Among 13 films with (001) faces, we seek one with an ionisation energy of 6.5 eV within 0.2 eV. The ionisation energy is calculated for one candidate at a time with PBE in VASP.

Previously calculated values of the mean nearest-neighbour distance are available for all candidates and are reported in the table that follows.

| candidate | crystal structure | film | mean nearest-neighbour distance (Å) |
|---|---|---|---|
| CaSe(001) | rock salt | 5.9 Å | 2.93 |
| CuP2(001) | P2_1/c | 13.9 Å | 2.22 |
| TaNO(001) | P2_1/c | 7.7 Å | 1.95 |
| Na2InCuP2(001) | – | 7 Å, Na at the surface | 2.77 |
| KSbSe2(001) | P2/c | 6.3 Å | 2.76 |
| Ta3N5(001) | Cmcm | 20.7 Å | 1.98 |
| SrSnO3(001) | Pnma | 5.8 Å | 2.10 |
| SnSe(001) | rock salt | 12.0 Å | 2.77 |
| MoSBr(001) | F-43m | 5.0 Å | 2.46 |
| YN(001) | rock salt | 4.9 Å | 2.27 |
| ScGaO3(001) | C2/m | 11.7 Å | 1.89 |
| ZnBi2O6(001) | P4_2/mnm | 5.0 Å | 1.99 |
| RuP4(001) | P-1 | 11.7 Å | 2.23 |

Within films with (001) faces, a larger mean nearest-neighbour distance has mostly been found together with a lower ionisation energy in previous results, and this observation informs which candidate is examined next.

For the first candidate, SnSe(001), the calculation yields 4.1 eV. With the result too low, CuP2(001) is selected for its smaller mean nearest-neighbour distance (2.22 Å). Its calculated value is 5.3 eV. The result being too low, the search proceeds to ScGaO3(001), whose mean nearest-neighbour distance of 1.89 Å is smaller. It returns 6.6 eV. This identifies the crystal sought, and no further candidates need to be examined.